**Looking for a target minimum direct gap among crystals that contain arsenic**

Goal: among 9 crystals that contain arsenic, find one whose minimum direct gap is 1.524 eV, allowing 0.030 eV either way. We run rSCAN in GPAW for one candidate at a time.

From previous calculations, we already know the volume per atom of every candidate. They are listed below.

| candidate | volume per atom (Å³) |
|---|---|
| AlGa2SbAs2 (I-4m2) | 24.758 |
| GaAs (zinc blende) | 22.914 |
| Ga3AsP2 (I-4m2) | 21.302 |
| Ga2AsP (Cm) | 21.680 |
| Al2InSbAs2 (I-4m2) | 26.712 |
| Ga2AsP (P-4m2) | 21.689 |
| Al6SbAs2P3 (P3m1) | 22.623 |
| Al2AsP (Cm) | 21.637 |
| GaAs (wurtzite) | 22.915 |

To choose among the candidates, we lean on earlier results for crystals that contain arsenic. In those, a larger volume per atom mostly came with a smaller minimum direct gap.

First up is Al6SbAs2P3, with a minimum direct gap of 0.872 eV. That is too low, so we pick a crystal with a smaller volume per atom next: Ga3AsP2, whose volume per atom is 21.302 Å³. It gives 1.728 eV. A linear estimate based on the last two results lands at a volume per atom of about 21.617 Å³. The nearest remaining candidate, Al2AsP (21.637 Å³), gives 2.073 eV. The result for Al2AsP moved away from the target, against the rule of thumb, so the volume per atom is not all that counts here. We carry on with the search. To bring the value down, we choose a crystal with a larger volume per atom, namely Ga2AsP (P-4m2) (21.689 Å³). The result is 1.515 eV. So this crystal matches within the tolerance, and the search stops here.